## Choosing the share of Hf replaced by Ti for HfSe2 (CdI2 type) to reach a set mean nearest-neighbour distance

The question here is at which share of Hf replaced by Ti the mean nearest-neighbour distance of HfSe2 (CdI2 type) reaches 2.54 Å, within 0.01 Å. We answer it with r2SCAN+D3(BJ) calculations in VASP. The available settings for this search are 0, 25, 50, 75 and 100 %, so the answer has to be taken from these alone.

Starting at 50 %, we obtain 2.58 Å. The first value is too high. A run at 100 % is needed to establish the direction, and it gives 2.55 Å. This lies within the tolerance, which completes the search.